### Control of the shortest interatomic distance of YN (rock salt) by the isotropic strain

Calculations with PBEsol in the unnamed plane-wave code are used to find the isotropic strain that brings the shortest interatomic distance of YN (rock salt) to 2.441 Å, within 0.005 Å. Calculations are available only at the following settings: -2.5, -2, -1.5, -0.5, 0, +0.5, +1.5, +2, +2.5 and +3 %.

The search begins at 0 %, with a result of 2.428 Å.

Because stretching the lattice lengthens the bonds and the value so far is too low, +2 % is the setting to try next. It gives 2.477 Å.

A linear estimate from the last two runs points to about +0.53 %. The closest setting available is +0.5 %, which gives 2.440 Å.

The result meets the target of 2.441 Å within the tolerance, so no further run is needed. The search took three runs.

The complete sequence of runs is summarised below.

```
strain (%)  shortest distance (Å)
0                           2.428
2                           2.477
0.5                         2.440
```